The question was which of 12 crystals that contain beryllium had an effective electron mass of 0.656 mₑ, within 0.020 mₑ. We calculated the effective electron mass one candidate at a time, with PBE in GPAW. The band gap of every candidate was already known from earlier calculations. Here they are.

| candidate | band gap (eV) |
|---|---|
| Zn3Be3Se2S4 (Cm) | 2.847 |
| YBe2N2Cl (P-6m2) | 1.098 |
| MgZnBeTe3 (P3m1) | 1.744 |
| Zn6BeCdS8 (P-42m) | 2.080 |
| Zn3BeS4 (P3m1) | 2.497 |
| KBe2BO3F2 (R32) | 6.058 |
| MgBeCd2Te4 (Cm) | 1.290 |
| BeCd2Te2Se (I-4m2) | 0.932 |
| ZnBe3Hg2Te6 (P3m1) | 0.644 |
| ZnBeHgTe3 (P3m1) | 0.477 |
| BeCdHgTe3 (P3m1) | 0.416 |
| Mg3Zn2Be3S8 (C2/m) | 1.081 |

Among crystals that contain beryllium, a larger band gap had mostly gone with a larger effective electron mass in earlier results. We used this to choose.

A first calculation on Zn3BeS4 gave an effective electron mass of 0.211 mₑ.

The value fell short, so we moved to a larger band gap. KBe2BO3F2, at 6.058 eV, gave 0.647 mₑ.

This was the crystal we were looking for. The search stopped.